# Mean nearest-neighbour distance of In3As2P (P3m1) as a function of biaxial strain in the (0001) plane

For In3As2P (P3m1), the aim is a mean nearest-neighbour distance of 2.612 Å within 0.002 Å, reached by varying the biaxial strain in the (0001) plane. The runs use SevenNet-l3i5 in SevenNet. Runs can be carried out at -1.5, 0, +1.5 and +3 %, and at no other setting.

The first run, at 0 %, gives 2.628 Å.

Physical reasoning fixes the next step. The present value is too high, and stretching a crystal usually moves its atoms apart, so the search continues with −1.5 %, giving 2.613 Å. This value lies within the tolerance of the target, so the search stops here.